Calculations with LDA in VASP 6.6.1, one candidate at a time, are used to find which of 10 crystals of space group Pm has a minimum direct gap of 1.11 eV, within 0.10 eV. The table below lists the mean nearest-neighbour distance for each candidate, taken from earlier calculations.

| candidate | mean nearest-neighbour distance (Å) |
|---|---|
| Sn4TeSeS2 | 2.678 |
| GaIn7As2P6 | 2.488 |
| Si5PbN8 | 1.756 |
| Cd8Se3S5 | 2.519 |
| BaSrTe2O6 | 2.033 |
| AlIn7As2P6 | 2.490 |
| GaAlN2 | 1.893 |
| Ga2AsP | 2.360 |
| Ga4Se3S | 2.389 |
| BaCaZr2O6 | 2.143 |

Earlier calculations on crystals of space group Pm show that the minimum direct gap mostly decreases as the mean nearest-neighbour distance increases. This rule, which we apply only to crystals of space group Pm, guides the choice.

Our first choice is Si5PbN8, which gives 1.72 eV. Since the value is too high, we look for a larger mean nearest-neighbour distance. GaAlN2, at 1.893 Å, gives 3.10 eV. For GaAlN2 the result moved the wrong way. The mean nearest-neighbour distance is a useful guide but not a complete one, so we continue. Since the value is too high, we look for a larger mean nearest-neighbour distance. GaIn7As2P6, at 2.488 Å, gives 0.36 eV. Drawing a straight line through the last two points, we expect the target near a mean nearest-neighbour distance of 2.325 Å. The closest remaining candidate is Ga2AsP, at 2.360 Å, which yields 1.07 eV. This crystal meets the requirement, and we stop here after four runs.